# Identifying a crystal among crystals that contain copper with a required maximum zone-centre phonon frequency without LO shift

This brief records a search among 15 crystals that contain copper for a maximum zone-centre phonon frequency without LO shift of 248 cm⁻¹ (tolerance 9 cm⁻¹). Each candidate is calculated in turn with UPET 0.3.1 at the PET-OMat-S level. The table below gives the known mean atomic mass for every candidate.

| candidate | structure | mean atomic mass (u) |
|---|---|---|
| CoCu2Ag | R-3m | 73 |
| Al2CoCu3 | R-3m | 51 |
| Ni3Cu3Sb2 | Pmm2 | 76 |
| Ni2Cu5 | R-3m | 62 |
| Cu7Ag2Pd3 | P-4m2 | 82 |
| AlCuO2 | P6_3/mmc | 31 |
| CoNi2Cu | F-43m | 60 |
| CoCuAg2 | Heusler | 85 |
| CuAgSnBi | P3m1 | 125 |
| Cu3Pb | I4/mmm | 99 |
| Co2NiCu | R-3m | 60 |
| Al2Co2Cu | R3m | 47 |
| CrCuS2 | R3m | 45 |
| CuAg5Sn2 | Pm | 105 |
| CoNiCu2 | I-4m2 | 61 |

Among crystals that contain copper, a higher mean atomic mass has in earlier results mostly gone together with a lower maximum zone-centre phonon frequency without LO shift. The search makes use of this tendency.

The search starts with Co2NiCu, and the result is 278 cm⁻¹. The value lies above the target. Moving to a higher mean atomic mass, the next choice is Ni2Cu5 (mean atomic mass: 62 u), with the result 279 cm⁻¹. Against expectation, Ni2Cu5 gives a value further from the target. Mean atomic mass evidently does not decide the outcome alone, and the search proceeds. Since the value exceeds the target, the next candidate has a higher mean atomic mass. This is CoCu2Ag (73 u), which yields 252 cm⁻¹. With this result inside the tolerance, the crystal is identified and the search stops.